Among 11 crystals of space group R3m, we look for one with a volume per atom of 29.90 Å³, within 0.70 Å³. Each candidate is calculated in turn with PBE in the unnamed code.

The table below gives the known mean atomic mass of every candidate.

| candidate | mean atomic mass (u) |
|---|---|
| LaErAsP | 103 |
| Al2Ga2AsP3 | 45 |
| ZrHf2SnSe8 | 100 |
| HgZnTe2 | 130 |
| HfNb2VC4 | 58 |
| GaAl3As4 | 56 |
| Si9Ge | 33 |
| Ti4CrFe2Pt | 69 |
| InGaZnO4 | 45 |
| AlCo8Mo3 | 66 |
| ZrHf3CN3 | 85 |

The choice of candidate follows a pattern seen earlier for crystals of space group R3m. Where the mean atomic mass is higher, the volume per atom is mostly larger as well. We begin with ZrHf3CN3. Its volume per atom comes out as 12.08 Å³. Too low. The next candidate should have a higher mean atomic mass, so we take HgZnTe2 (130 u). Its result is 33.04 Å³. Since the value exceeds the target, LaErAsP follows, with a lower mean atomic mass of 103 u. It yields 26.11 Å³. No crystal meeting the condition was found in three runs. Taken together with the guiding rule, the results narrow the wanted mean atomic mass to the interval between 103 u and 130 u. The untried candidates all lie outside it, so the search ends. The closest value obtained was 33.04 Å³, for HgZnTe2.